The target is a volume per atom of 13.031 Å³ for AlRh (CsCl type), with a tolerance of 0.005 Å³. We vary the strain along [111] under uniaxial stress and compute each setting with PBEsol in VASP 6.6.1. We restrict the calculations to the settings -1.5, -1, -0.5 and 0 %, since the setup admits no others.

We start at −0.5 % and obtain 13.095 Å³. The current value is too high. Since stretching a crystal usually gives it more volume, the search moves to −1.5 %, which gives 13.032 Å³. The result meets the target of 13.031 Å³ within the tolerance, so the search stops here.